This search looks for the pressure that gives GaCuO2 (R-3m) a density of 6.674 g/cm³ ± 0.020 g/cm³. The runs are made with PBEsol in the unnamed code. The available settings are limited to 0, 2.5, 5, 7.5 and 10 GPa.

At 0 GPa, the first calculation gives 6.297 g/cm³. So far the value is too low. It is known that pressure raises the density. This points to 5 GPa as the next setting. The result is 6.487 g/cm³.

A linear estimate from the last two runs puts the target at about 9.9 GPa. The closest setting on offer is 10 GPa. It gives 6.661 g/cm³. This is within the tolerance of the target. The search ends with three runs in total.